Runs with PET-MAD-S 1.6 in UPET are used to determine the share of In replaced by Ga at which InTe (I4/mcm) has a density of 6.079 g/cm³, within 0.020 g/cm³. Results can only be obtained for 0, 25, 50, 75 and 100 %.

Starting at 50 %, the result is 5.894 g/cm³. This is too low, and a single run does not show which way to move, so a second run is made at 25 %. It gives 5.965 g/cm³.

This moved towards the target but fell short. A run further on, at 0 %, gives 6.070 g/cm³. This lies within the tolerance, so the search ends here.